### On the strain along [11-20] under uniaxial stress required for a given volume per atom in TaMoN2 (P-6)

Using SIESTA 5.4.2 and PBE, a series of runs was performed on TaMoN2 (P-6) to locate the strain along [11-20] under uniaxial stress at which its volume per atom equals 11.383 Å³ within 0.006 Å³. The available settings are limited to 0, +1, +2 and +3 %.

Starting at +1 %, the calculation returns 11.348 Å³.

The result up to this point is too low. Given that stretching a crystal usually gives it more volume, the setting +2 % is taken next, and it gives 11.387 Å³.

The result is within the tolerance, so no further runs are needed. The search required two runs in total.

Between the runs, interpolation gives about +1.90 % as the setting for precisely 11.383 Å³.